**Adjusting pressure to reach a target change in volume per atom in V2Cu3Ir3 (P-4m2)**

The aim is to find the pressure at which the change in volume per atom of V2Cu3Ir3 (P-4m2) reaches -2.933 %, within 0.400 %, using PET-OMat-S calculations in UPET. The available settings are 5, 10, 15 and 20 GPa, and runs at settings in between are not possible.

At 10 GPa, the first result is -3.891 %. That is too low, and one run does not show which way to go, so a second run follows at 20 GPa. It gives -7.202 %. Following a linear estimate from the last two results, the target lies near 7.1 GPa, so the next run is at 5 GPa. It gives -2.090 %. Neither 5 GPa nor 10 GPa is close enough, although these neighbouring settings give results on either side of -2.933 %. Of the two, 5 GPa is closer, at -2.090 %. A linear estimate between them reaches the target at roughly 7.3 GPa.